**ReW3 (Immm): strain along [010] under uniaxial stress required for a target Fermi velocity**

The question is at which strain along [010] under uniaxial stress the Fermi velocity of ReW3 (Immm) reaches 6.435 ×10⁵ m/s, within 0.005 ×10⁵ m/s. Calculations with r2SCAN in GPAW answer it. No settings other than -1.6, -0.8, 0, +0.8 and +1.6 % were accessible to the calculations.

The initial run at 0 % yields 6.466 ×10⁵ m/s. The value exceeds the target, and the way to go is not yet known. A run at −1.6 % gives 6.530 ×10⁵ m/s.

A linear estimate from the last two runs puts the target near +0.78 %. The closest setting available is +0.8 %, which gives 6.450 ×10⁵ m/s. A straight line through the last two runs reaches the target at about +1.25 %. The nearest available setting, +1.6 %, gives 6.432 ×10⁵ m/s. This is close enough to the target, and four runs suffice.